This part concerns AlGaIn2O6 (R3). Using HSE06@PBE calculations in GPAW 26.7.0, I search for the biaxial strain in the (0001) plane at which its band gap is 3.766 eV, give or take 0.010 eV. The crystal structures used here had already been relaxed with PBE before I ran these calculations. For this question I am limited to the settings -3, -2, -1 and 0 %, and I cannot place runs between them.

My first calculation was at 0 %. The result is 3.473 eV. First run: extreme setting, value too low. Remaining settings lie on one side. Run at -2 % gives 3.681 eV. On a linear estimate through the last two runs, the target lies at about -2.8 %. I used -3 %, the nearest available, and obtained 3.759 eV. This is within the tolerance, so I stopped the search after three runs.